The aim was to find the strain along [110] under uniaxial stress for which the band gap of SiC (zinc blende) equals 1.291 eV to within 0.010 eV. To this end, WC calculations were run with FLEUR. The geometries used were obtained from a preceding relaxation with PBEsol. Only the settings 0, +0.8, +1.6 and +2.4 % can be used for the runs.

The starting point was +2.4 %, for which 1.052 eV was found. A value below the target was obtained in the first run, which used a setting at one end of the range. The search is therefore continued on the one remaining side, with +0.8 %. The result is 1.211 eV. The last two results, joined by a straight line, place the target at about −0.01 %. At 0 %, the nearest setting available, 1.285 eV was obtained. This lies within the tolerance, and the search is ended.